At which biaxial strain in the (010) plane does YScN2 (C2) have a volume per atom of 13.283 Å³? A deviation of up to 0.040 Å³ is accepted. The search uses r2SCAN calculations run in VASP. Runs are possible only at the following settings: -2, -1, 0, +1 and +2 %.

The first run is made at -1 %. It gives 12.902 Å³. Status: the value is too low. Known relation: stretching a crystal usually gives it more volume. Next setting: +1 %. Result: 13.298 Å³. The setting +1 % gives 13.298 Å³. The target is met after two runs. Interpolating between the runs gives about +0.92 % for exactly 13.283 Å³.